To answer at which biaxial strain in the (0001) plane the density of Zn3TeO6 (R3) reaches 6.58 g/cm³ within 0.02 g/cm³, runs with PBEsol in VASP are carried out. Only the settings -3.6, -2.4, -1.2 and 0 % were available for the runs.

A first run is made at 0 % and gives 6.46 g/cm³. It is known that stretching a crystal usually lowers its density. With the present value too low, the next run therefore uses -1.2 %, which yields 6.55 g/cm³. Since the last step did not go far enough, -2.4 % comes next, giving 6.63 g/cm³. Neither of the adjacent settings -2.4 % and -1.2 % meets the tolerance, although the target of 6.58 g/cm³ lies between their results. The closest result belongs to -1.2 %, with 6.55 g/cm³. A linear estimate between the two puts the crossing at roughly -1.7 %.

Gathered here, in order of execution, are all the runs discussed in the preceding paragraphs.

```
strain (%)  density (g/cm³)
0                      6.46
-1.2                   6.55
-2.4                   6.63
```